The question here concerns GaP (zinc blende): for what share of Ga replaced by Si is its lattice parameter a equal to 5.4019 Å, within 0.0020 Å? I address it with PBEsol, as implemented in Quantum ESPRESSO. Calculations are available only at the following settings: 0, 6.25, 12.5 and 25 %.

The run at 12.5 %, with which I began, gives 5.4202 Å.

As the value is too high and its dependence on the setting is not yet known, I made a second run at 0 %. It gives 5.4391 Å.

The straight line through the previous two results meets the target near 24.6 %. I chose 25 % as the closest setting and obtained 5.4021 Å.

This meets the target of 5.4019 Å within the tolerance, which concludes the search.